The question is at which biaxial strain in the (0001) plane the mean nearest-neighbour distance of Ti2Si3C5 (R3m) reaches 1.9288 Å, within 0.0010 Å. Calculations with r2SCAN in VASP 6.6.1 answer it. Values can be obtained at -2.4, -1.2, 0, +1.2 and +2.4 %, but not in between.

Starting at 0 %, the value is 1.9236 Å. The next run uses +2.4 % and gives 1.9333 Å. This choice follows from the last result, which was too low, and from the fact that stretching a crystal usually moves its atoms apart. A straight line through the last two runs reaches the target at about +1.3 %. The nearest setting available is +1.2 %. It gives 1.9288 Å. This is within the tolerance. The search ends here.